The question here is at which biaxial strain in the (001) plane the strain normal to the plane of Si4Ge3Sn3 (Imm2) reaches -1.21 %, within 0.10 %. We answer it with PBE calculations in VASP 6.6.1. You can choose from -1.5, -0.75, +0.75 and +1.5 %. Other settings cannot be run.

At +0.75 %, the first calculation comes out at -0.62 %.

We know that a crystal that is stretched in a plane usually gets thinner across it. With the current value too high, the workflow steps to +1.5 % and obtains -1.24 %.

That is close enough to -1.21 %, and the search ends after two runs.

For exactly -1.21 %, interpolation between the runs gives a setting of roughly +1.464 %.